We search 8 sheets that contain molybdenum for an ionisation energy of 5.899 eV, within 0.040 eV, calculating one candidate after another with r2SCAN+rVV10 as implemented in VASP. Before these calculations, all structures were relaxed with PBE+D3(BJ). The band gap of every candidate is already known from earlier calculations. The table below collects these values.

<table>
<tr><th>candidate</th><th>form</th><th>band gap (eV)</th></tr>
<tr><td>MoTe2</td><td>turned 180°, Te over Mo</td><td>0.937</td></tr>
<tr><td>MoSe2</td><td>turned 180°, Se over Mo</td><td>1.214</td></tr>
<tr><td>WMoSe4</td><td>3 layers</td><td>1.092</td></tr>
<tr><td>WMoO4</td><td>single layer</td><td>1.252</td></tr>
<tr><td>Mo2Se3S</td><td>2 layers</td><td>1.105</td></tr>
<tr><td>MoS2</td><td>turned 180°, S over S</td><td>1.656</td></tr>
<tr><td>MoSeS</td><td>single layer</td><td>1.783</td></tr>
<tr><td>WMoS4</td><td>single layer</td><td>1.925</td></tr>
</table>

The choice is guided by earlier results for sheets that contain molybdenum: those whose band gap is larger mostly have an ionisation energy that is higher. First up is WMoSe4, which gives 5.136 eV. That is too low, so we turn to a crystal with a larger band gap: MoS2, whose band gap is 1.656 eV. It gives 5.884 eV. That settles it: this is the crystal the search set out to find.